Lead-doped crystals that contain carbon: locating a crystal with a chosen change in volume per atom

We search 12 lead-doped crystals that contain carbon for a change in volume per atom of 2.71 %. The tolerance is 0.10 %. Candidates are calculated one after the other with PBEsol in the unnamed plane-wave code. Earlier calculations give the distance to the site's neighbours of each candidate:

| candidate | crystal structure | defect | mean distance to neighbours (Å) |
|---|---|---|---|
| Ta3NbC4 | Cmmm | Pb-doped, cell of 32 atoms | 2.32 |
| Ti3AlC | Pm-3m | Pb-doped, cell of 40 atoms | 2.99 |
| CuBC4N4 | P-43m | Pb-doped, cell of 40 atoms | 2.53 |
| Nb2AlC | P6_3/mmc | Pb-doped, cell of 32 atoms | 3.01 |
| Hf3Ti3C2N4 | Cm | Pb-doped, cell of 36 atoms | 2.41 |
| TaNbC2 | Pmma | Pb-doped, cell of 32 atoms | 2.34 |
| TaVC2 | R-3m | Pb-doped, cell of 28 atoms | 2.31 |
| Ta2VC3 | Immm | Pb-doped, cell of 30 atoms | 2.31 |
| Mg2C | antifluorite | Pb-doped, cell of 48 atoms | 2.59 |
| Sc4C3 | I-43d | Pb-doped, cell of 28 atoms | 2.34 |
| NaIn2TlC2 | P-6m2 | Pb-doped, cell of 24 atoms | 3.55 |
| Si4GeSnC4 | I-4 | Pb-doped, cell of 40 atoms | 2.44 |

Among lead-doped crystals that contain carbon, those with a larger distance to the site's neighbours mostly have a smaller change in volume per atom, according to earlier results. The search uses this trend. We start with Pb-doped Nb2AlC. It gives 1.47 %. Since this is too low, a crystal with a smaller distance to the site's neighbours is taken next: Pb-doped Mg2C, with a distance to the site's neighbours of 2.59 Å, which gives 2.75 %. The tolerance is met. The search is complete after two runs.